Search over biaxial strain in the (001) plane for a chosen volume per atom of Nb2Pd3Se8 (Pbam)

For Nb2Pd3Se8 (Pbam), the biaxial strain in the (001) plane is varied until the volume per atom reaches 21.83 Å³ within 0.08 Å³. Each run is a PBEsol calculation in Quantum ESPRESSO. No values are stored for settings other than -2, -1, 0, +1 and +2 %.

Starting at 0 % gives a value of 22.17 Å³.

So far the result is too high, and stretching a crystal usually gives it more volume. This points to -1 % as the next setting. It gives 21.78 Å³. Since this lies within the tolerance of the target, no further runs are needed.